The task is to find the pressure at which Sr2TiIrS6 (I4/m) has a lattice parameter a of 6.216 Å, within 0.006 Å. Calculations with PET-OMat-S in UPET provide the answer. You can run the calculation only at 0, 1.5, 3 and 6 GPa.

Run one uses 0 GPa and returns 6.341 Å. So far the result is too high. We know that pressure usually shortens the lattice parameters. This tells us which side to search, and the next run uses 3 GPa, which gives 6.276 Å. Drawing a straight line through the last two results puts the target near 5.8 GPa. The run at 6 GPa, the nearest setting, gives 6.216 Å. This lies within the tolerance, so the search stops.